Screening crystals that contain chlorine for a target density

For 15 crystals that contain chlorine, the density is calculated with PBE in the unnamed plane-wave code, candidate by candidate, until one reaches 1.628 g/cm³ within 0.200 g/cm³.

Already known for every candidate is the mean atomic mass, listed here:

```
candidate          mean atomic mass (u)
AgPdCl3 (P4mm)                     64.1
Al4Cl (P6/mmm)                     28.7
LiCl (I4/mcm)                      21.2
WH3Cl4 (P-6m2)                     41.1
KBeCl3 (P4/mbm)                    30.9
WTe3Cl2 (P6/mmm)                  106.3
TlCl (CsCl type)                  119.9
Sr3Cl2 (R-3c)                      66.8
AgCl (Imm2)                        71.7
RbCl (CsCl type)                   60.5
Sc3Cl2 (P-3m1)                     41.2
WCl (R-3m)                        109.6
LaAl4Cl3 (P6/mmm)                  44.1
TaCl3F (Cm)                        61.3
Sr2Cl (I4/mmm)                     70.2
```

In crystals that contain chlorine, the density is mostly higher when the mean atomic mass is higher, as earlier results show. The search uses this trend to pick candidates.

Calculation of TaCl3F comes first and gives 3.367 g/cm³. Too high. The next candidate, KBeCl3, has a lower mean atomic mass of 30.9 u and gives 2.494 g/cm³. To lower the result, the search moves to a lower mean atomic mass, choosing LiCl (21.2 u). Its result is 1.561 g/cm³. That is within the tolerance, which ends the search with this crystal.